### Screening of crystals that contain oxygen for a given mean nearest-neighbour distance

This search aims to identify, among 9 crystals that contain oxygen, one whose mean nearest-neighbour distance equals 2.11 Å within 0.02 Å. The mean nearest-neighbour distance of each candidate is computed individually with TPSS in VASP. The following table lists the candidates with their previously known mean atomic mass.

| candidate | structure | mean atomic mass (u) |
|---|---|---|
| Ba2ScTaO6 | Amm2 | 60 |
| ScAl3O6 | Cm | 22 |
| Zn4TeSe2O | P-42m | 70 |
| Ga2Si2O7 | C2/m | 28 |
| KLaTi2O6 | Amm2 | 37 |
| Sr2TiRuO6 | P4/mmm | 42 |
| BaSrTiSnO6 | Pmm2 | 49 |
| SnSiO4 | Imm2 | 35 |
| Ba2HfTiO6 | Fm-3m | 60 |

The choice of the next candidate is guided by earlier results for crystals that contain oxygen, in which a higher mean atomic mass is mostly accompanied by a larger mean nearest-neighbour distance.

The first crystal taken up is ScAl3O6, and its mean nearest-neighbour distance is found to be 1.82 Å.

This is below the target, so a crystal with a higher mean atomic mass is taken next. The choice is Sr2TiRuO6, whose mean atomic mass is 42 u, and it gives 2.11 Å.

With this result inside the tolerance, the search identifies this crystal as the one sought.